The work function of TaMnSi4 (C2/m) is to be brought to 4.546 eV, within 0.010 eV, by a suitable choice of thickness of a film with (100) faces. The calculations use PBE in GPAW. The choice is limited to 3.9, 7.8, 11.7 and 15.6 Å, since these are the only settings at which runs can be made.

Starting at 15.6 Å, the calculation gives 4.612 eV. The search began at the edge of the available settings, where the result came out too high. This leaves one direction open, and the run with 11.7 Å gives 4.606 eV. The last step went the right way but not far enough, so the next run is at 7.8 Å, further on. It gives 4.540 eV. This is within the tolerance of the target, so the search ends after three runs.

All runs from the preceding steps appear in the table below, kept in the order in which they were made.

| thickness (Å) | work function (eV) |
|---|---|
| 15.6 | 4.612 |
| 11.7 | 4.606 |
| 7.8 | 4.540 |